The search is for a crystal among 13 crystals of space group Im-3m whose Young's modulus is 202.44 GPa within 7.00 GPa. Calculations with PET-OMat-S in UPET 0.3.1 are done for one candidate at a time. The following table lists the previously calculated volume per atom of each candidate.

```
candidate	volume per atom (Å³)
Zr4Pt7Ge6	17.267
MnGa4Ir3	13.886
Fe5W3	13.045
Co4SiGe3	12.096
Zn4Ni	17.016
AlGa3Co4	11.869
Ti3Mo5	15.744
Y3Mg4Sc	26.405
Zr4Ni7Ge6	14.704
Na5Li3	30.484
LiMg3Ag4	18.031
Al4Co3Ni	11.723
La4AlFe3O12	11.934
```

Earlier results for crystals of space group Im-3m indicate that those with a larger volume per atom mostly have a lower Young's modulus, and the choice was guided by this.

Starting with Co4SiGe3, a value of 69.91 GPa is found. The value is too low. A candidate with a smaller volume per atom, Al4Co3Ni at 11.723 Å³, was calculated next and yields 205.20 GPa. With the target of 202.44 GPa matched within tolerance, the search ends at this crystal after two runs.